At which biaxial strain in the (001) plane does the mean nearest-neighbour distance of Sr2RuSnO6 (I4/m) reach 2.0680 Å, within 0.0020 Å? LDA calculations in VASP answer this. No setting other than -3, -1.5, 0, +1.5 and +3 % can be run.

We start at 0 % and obtain 2.0898 Å. So far the result is too high, and stretching a crystal usually moves its atoms apart. The search therefore moves to -1.5 % and obtains 2.0779 Å.

From a straight line through the last two points, the target lies at about -2.7 %. At -3 %, the nearest available setting, the run gives 2.0676 Å. That meets the target 2.0680 Å within the tolerance. Search complete after three runs.